Screening crystals that contain scandium by formation energy

Which of 11 crystals that contain scandium has a formation energy of -1.942 eV/atom, within 0.080 eV/atom? Candidates are calculated one at a time, using MACE-MPA-0 in MACE.

The table lists the mean nearest-neighbour distance for each candidate. The values come from earlier calculations.

```
candidate              mean nearest-neighbour distance (Å)
ScIn3Cd2O8 (R-3m)                                     2.18
LaSc2SbO6 (R32)                                       2.14
LaScB2O6 (R-3)                                        1.57
Sc3AlGaN5 (Cm)                                        2.14
Sc2AlInSe6 (R3)                                       2.61
Sc2O3 (R-3c)                                          2.08
Sc2CO (R-3m)                                          2.28
ScGaIn2O6 (P-6m2)                                     2.06
K3ScCl6 (Fm-3m)                                       2.81
ScGe2Bi3Te4Se4 (Pmm2)                                 2.83
Sc2AsPO8 (I-4m2)                                      1.73
```

The choice is guided by earlier results for crystals that contain scandium. There, a larger mean nearest-neighbour distance usually means a higher formation energy. Candidate one is ScGaIn2O6. Result: -2.266 eV/atom. The result falls short of the target. So the search moves to a larger mean nearest-neighbour distance, picking ScIn3Cd2O8 (2.18 Å). The result is -1.937 eV/atom. This is the crystal sought. The search ends.